This search goes through 10 crystals of space group Fmmm that contain tungsten, calculating one density of states near the Fermi level at a time with PBE in Quantum ESPRESSO, until one comes within 0.010 states/eV per atom of 0.459 states/eV per atom. Earlier calculations give the mean nearest-neighbour distance for every candidate, as shown in the following table.

| candidate | mean nearest-neighbour distance (Å) |
|---|---|
| TaW2 | 2.751 |
| W2Mo | 2.744 |
| AgW4 | 2.735 |
| NbW2 | 2.749 |
| ReWB | 2.365 |
| TiW2 | 2.739 |
| W5Mo2 | 2.750 |
| TaW6 | 2.748 |
| AgW2 | 2.725 |
| TaW4 | 2.750 |

Earlier results for crystals of space group Fmmm that contain tungsten show that those with a larger mean nearest-neighbour distance mostly have a lower density of states near the Fermi level. We use this to guide the choice of the next candidate.

We begin with TaW4. Its density of states near the Fermi level comes out as 0.401 states/eV per atom.

Since the result is below the target, we look for a smaller mean nearest-neighbour distance. AgW2, at 2.725 Å, gives 0.724 states/eV per atom.

From a linear estimate, a mean nearest-neighbour distance of about 2.746 Å should hit the target. Of the remaining crystals, W2Mo is closest at 2.744 Å, and its result is 0.519 states/eV per atom.

Since the result is above the target, we look for a larger mean nearest-neighbour distance. NbW2, at 2.749 Å, gives 0.457 states/eV per atom.

Since this is close enough to 0.459 states/eV per atom, we have found the crystal and stop here after four runs.